We are looking for a crystal among 12 crystals of space group P1 whose minimum direct gap is 4.5 eV, give or take 0.1 eV. Each candidate is calculated separately with PBEsol in VASP.

We start from the mean nearest-neighbour distance of each candidate, which earlier calculations provide. The table shows the values.

| candidate | mean nearest-neighbour distance (Å) |
|---|---|
| Ga2TeSe2 | 2.4354 |
| La2YScBe4O10 | 1.7531 |
| Mg3Zn2GeO6 | 1.9511 |
| Hf3Si6Ge3N16 | 1.7723 |
| BaPb2As2O8 | 1.8857 |
| SiGe2SnO8 | 1.7162 |
| Na6AsPSe4S4 | 2.4476 |
| ZrHf2Si3N8 | 1.8050 |
| AlGaIn2Se6 | 2.4177 |
| HfSiGeO6 | 1.6978 |
| Zr3Si6Ge3N16 | 1.7740 |
| Mg4ZrSi2SnN8 | 1.8683 |

We can use a trend from earlier results here. For crystals of space group P1, those with a larger mean nearest-neighbour distance mostly have a smaller minimum direct gap. For BaPb2As2O8, the first crystal we try, the result is 3.6 eV. The value is below the target, so we go to a smaller mean nearest-neighbour distance. HfSiGeO6, with 1.6978 Å, gives 4.5 eV. That matches the target within the tolerance, and the search ends with this crystal.